### Finding a crystal with a target density of states near the Fermi level among films with (100) faces that contain nickel

Here the search runs over crystals, not settings: 15 films with (100) faces that contain nickel, each calculated in turn with PBE in the unnamed code, until one has a density of states near the Fermi level of 1.05 states/eV per atom within 0.02 states/eV per atom.

The table below lists the mean nearest-neighbour distance of every candidate, taken from earlier calculations.

| candidate | crystal structure | film | mean nearest-neighbour distance (Å) |
|---|---|---|---|
| La2AlGa3Ni2(100) | Cmmm | 8.5 Å | 2.5949 |
| NiRu2Si6(100) | Immm | 7.7 Å | 2.3421 |
| Ni5Pd5Pt2Si5Ge3(100) | – | 8 Å, Pt at the surface | 2.3392 |
| TiNiGe2(100) | Pmn2_1 | 9.8 Å | 2.4816 |
| ZrNiRuSi2(100) | I-4m2 | 5.8 Å | 2.4048 |
| NiPt(100) | C2/m | 8.7 Å | 2.5982 |
| NiPdSi2(100) | Pmn2_1 | 8.5 Å | 2.3141 |
| FeNi(100) | C2/m | 12.4 Å | 2.4798 |
| NiPdSiGe(100) | – | 8 Å, Ge at the surface | 2.3522 |
| Ta2Ni5Pd5Si5Ge3(100) | – | 8 Å, Ta at the surface | 2.3840 |
| TiAl2Ni(100) | I4/mmm | 6.5 Å | 2.5827 |
| LuNi2Ge2(100) | I4/mmm | 6.0 Å | 2.4355 |
| Fe2CoNi(100) | Imm2 | 6.2 Å | 2.4213 |
| NiPtSi2(100) | Pmn2_1 | 7.0 Å | 2.3204 |
| Ni2B(100) | I4/mcm | 9.9 Å | 2.0429 |

Among films with (100) faces that contain nickel, a larger mean nearest-neighbour distance mostly goes with a higher density of states near the Fermi level, according to earlier results. This helps us choose.

First comes NiPtSi2(100): 0.43 states/eV per atom.

Since the value is too low, the next candidate has a larger mean nearest-neighbour distance: La2AlGa3Ni2(100) with 2.5949 Å, giving 1.04 states/eV per atom.

This is the crystal we were looking for.